This section seeks the biaxial strain in the (0001) plane that brings the volume per atom of WSe2 (P6_3/mmc) to 18.43 Å³, within 0.06 Å³. The calculations are done with GFN1-xTB in tblite. Within this work, runs are possible at -3.6, -2.4, -1.2 and 0 % and at no other settings.

First, -3.6 % is tried, giving 17.69 Å³. It is known that stretching a crystal usually gives it more volume. With the present value too low, the next run therefore uses -1.2 %, which yields 18.46 Å³. Here the tolerance is met, and the search stops after two runs in total. By interpolation between the runs, the exact value of 18.43 Å³ corresponds to about -1.29 %.